For ZrGa6W (C2/m), the lattice parameter b should come to 3.98 Å, within 0.01 Å. Calculations with PET-OMat-S in UPET 0.3.1 determine the share of Ga replaced by Ge needed. Calculations are available only at the following settings: 0, 5.56, 8.33 and 16.67 %.

A first calculation at 8.33 % yields 3.94 Å. This is too low, and one run does not show which way to go. A second run at 5.56 % gives 3.92 Å.

The linear estimate from the last two runs is about 13.9 %. We take 16.67 %, the nearest setting available, and obtain 3.98 Å. This lies within the tolerance of the target, so the search ends after three runs.